The task is to find, among 9 crystals of space group R-3 that contain fluorine, one with a refractive index of 1.553 to within 0.010. I run PBE in Quantum ESPRESSO for one candidate after another.

Earlier calculations provide the minimum direct gap for all candidates, as follows.

```
candidate  minimum direct gap (eV)
CaPtF6                        2.54
NaAsF6                        4.85
CdPtF6                        2.05
LiPF6                         7.62
KAsF6                         5.09
AlGaF6                        5.76
CaPdF6                        2.02
CaSnF6                        5.39
RbAsF6                        5.06
```

In earlier results for crystals of space group R-3 that contain fluorine, the refractive index mostly went down when the minimum direct gap went up. This guides the search.

The search begins with KAsF6. Its refractive index is 1.338. Too low, so I move to a smaller minimum direct gap and pick CdPtF6 (2.05 eV). The result is 1.727. Too high, so I move to a larger minimum direct gap and pick NaAsF6 (4.85 eV). The result is 1.349. Since this falls short, the next candidate should have a smaller minimum direct gap. I choose CaPtF6, at 2.54 eV, and get 1.549. That matches the target of 1.553 within the tolerance, and I stop after four runs.